## Identification of a crystal with the required band gap among crystals of space group Fd-3m

Which of 9 crystals of space group Fd-3m has a band gap of 3.94 eV, within 0.07 eV? Candidates are calculated one after another with mBJ in VASP. All structures had been relaxed with r2SCAN before the values were calculated. Known values of the mean atomic mass for all candidates are as follows.

| candidate | mean atomic mass (u) |
|---|---|
| Y2Ge2O7 | 40 |
| Ti2Bi2O7 | 57 |
| Sc2Ti2O7 | 27 |
| Yb2Ti2O7 | 50 |
| Y2Zr2O7 | 43 |
| La2Zr2O7 | 52 |
| Sc2Si2O7 | 23 |
| Os2Bi2O7 | 83 |
| Sc2Sn2O7 | 40 |

Among crystals of space group Fd-3m, a higher mean atomic mass has mostly been found together with a smaller band gap in earlier calculations, and the search is guided accordingly.

A band gap of 0.00 eV is obtained for Os2Bi2O7, the first candidate. Since the value is too low, Y2Ge2O7 is calculated next for its lower mean atomic mass of 40 u. The result is 5.06 eV. From a straight line through the two latest results, a mean atomic mass of about 50 u is expected. Of the remaining crystals, Yb2Ti2O7 (50 u) is nearest, giving 3.80 eV. The result is too low. Y2Zr2O7, whose mean atomic mass is lower at 43 u, follows and gives 4.18 eV. The search was ended without a match. From the results obtained and the rule applied in the search, the wanted crystal is expected to have a mean atomic mass between 43 u and 50 u, but none of the untried candidates falls in this range. The closest value was found for Yb2Ti2O7, at 3.80 eV.